Among 16 crystals that contain bismuth, we look for one with a transverse speed of sound of 1.58 km/s ± 0.07 km/s. Candidates are calculated one by one with SevenNet-l3i5+D3(BJ) in SevenNet 0.13.0. Earlier calculations give the mean nearest-neighbour distance of each candidate:

| candidate | structure | mean nearest-neighbour distance (Å) |
|---|---|---|
| NaBiSe2 | R-3m | 2.9527 |
| GeSn3Bi4O14 | R-3m | 2.0937 |
| NaSn2BiO6 | P4/mmm | 2.1763 |
| Sr2Ca2BiSbO | I4mm | 2.7695 |
| TaBi2AsO8 | P2/c | 1.8857 |
| Ca8Bi3AsO2 | Amm2 | 2.6402 |
| LaAl2BiO6 | P4/mmm | 2.0457 |
| Ca8BiAs3O2 | Amm2 | 2.5913 |
| Li9Bi2Sb | Immm | 2.8004 |
| CaMg2Bi2 | P-3m1 | 2.9757 |
| LaScFeBiO6 | R3 | 2.1043 |
| Cd3Bi2S2Cl8 | C2/m | 2.6203 |
| Hg3BiSbS2Cl8 | Cm | 2.5568 |
| Na2NbBiO6 | R3 | 2.0711 |
| NaBiO3 | R-3c | 2.1610 |
| HfRhBi | half-Heusler | 2.7563 |

In earlier results for crystals that contain bismuth, mean nearest-neighbour distances and transverse speeds of sound mostly move in opposite directions. A larger mean nearest-neighbour distance thus suggests a lower transverse speed of sound. LaAl2BiO6 is calculated first and gives 3.86 km/s. The result is above the target. A larger mean nearest-neighbour distance is needed, so CaMg2Bi2 (2.9757 Å) comes next and gives 1.61 km/s. This crystal meets the target 1.58 km/s, and the search ends.